For SrMg2N2 (P-3m1), we want a transverse strain of -0.151 % (within 0.040 %) and ask which strain along [11-20] under uniaxial stress gives it. Calculations with PBEsol in Quantum ESPRESSO 7.5 were used to find out. Only the settings -1.6, -0.8, +0.8 and +1.6 % were possible for the runs.

The run at -0.8 % comes out at 0.184 %. Since a crystal that is stretched in one direction usually shrinks across it and our value was too high, it made sense to try +1.6 % next. That run gave -0.350 %. Following a straight line through the two latest points, the target should be at roughly +0.71 %. At +0.8 %, the closest setting available, we get -0.178 %. That lies within the tolerance of the target, so no more runs are needed.